## Finding the strain along [010] under uniaxial stress that sets the uniaxial stress of NbB (Cmcm)

This search looks for the strain along [010] under uniaxial stress at which the uniaxial stress of NbB (Cmcm) comes to -5.0 GPa, within 0.5 GPa. Each run uses PBEsol in VASP. Only the values -1, -0.5, +0.5 and +1 % can be sampled in the calculations.

A first run at +0.5 % yields 2.5 GPa. The last value was too high. It is known that more stretching needs more tensile stress. This points to -1 % as the next setting. The run gave -5.3 GPa. The result is within the tolerance, so the search stops. In total we made two runs. The runs, interpolated, place an exact -5.0 GPa at about -0.942 %.